### Finding the biaxial strain in the (0001) plane at which Pt (hcp) has the desired Fermi velocity

At what biaxial strain in the (0001) plane does the Fermi velocity of Pt (hcp) reach 2.83 ×10⁵ m/s, within 0.05 ×10⁵ m/s? This is determined by calculations with PBE in Elk 10.4.9. The structures used were those relaxed previously with PBEsol, a separate method. Runs may be made at 0, +1.5, +3 and +4.5 %. No other settings are possible.

A first run is made at +3 %. It gives 3.02 ×10⁵ m/s.

The value is too high, but a single run does not indicate the direction. A second run at 0 % gives 3.79 ×10⁵ m/s.

The last step led away from the target. Turning to the other side, the run at +4.5 % gives 2.84 ×10⁵ m/s.

The result lies within the tolerance of the target value, so the search is complete after three runs.